**The minimum optical phonon frequency of crystals of the WC type and the choice of a candidate**

This search covers 10 crystals of the WC type. The target is a minimum optical phonon frequency of 97.39 cm⁻¹, within 10.00 cm⁻¹, calculated with CHGNet 0.3.0 in the chgnet package for one candidate at a time. For each candidate, previous calculations provide the mean nearest-neighbour distance, as shown below.

\begin{tabular}{lr}
\hline
candidate & mean nearest-neighbour distance (Å) \\
\hline
ZnIn & 2.917 \\
MgIn & 3.134 \\
IrRu & 2.688 \\
WC & 2.214 \\
TaN & 2.238 \\
NbN & 2.247 \\
WN & 2.209 \\
InHg & 3.204 \\
VN & 2.062 \\
MoP & 2.464 \\
\hline
\end{tabular}

Previous calculations on crystals of the WC type show a tendency for the minimum optical phonon frequency to be lower when the mean nearest-neighbour distance is larger, and this informs the selection.

The calculation for WN, the first candidate, gives a minimum optical phonon frequency of 227.74 cm⁻¹.

The result exceeds the target, so the search turns to a larger mean nearest-neighbour distance. With MoP, whose mean nearest-neighbour distance is 2.464 Å, the value is 256.23 cm⁻¹.

Against the rule of thumb, MoP lies further from the target. Other factors besides the mean nearest-neighbour distance evidently play a part, and the search goes on. Since the result is too high, ZnIn is chosen next for its larger mean nearest-neighbour distance of 2.917 Å. The result is 43.59 cm⁻¹.

From a straight line through the last two points, a mean nearest-neighbour distance of about 2.802 Å is expected to meet the target. IrRu comes closest at 2.688 Å and gives 95.79 cm⁻¹.

This crystal is the one sought, and the search ends here.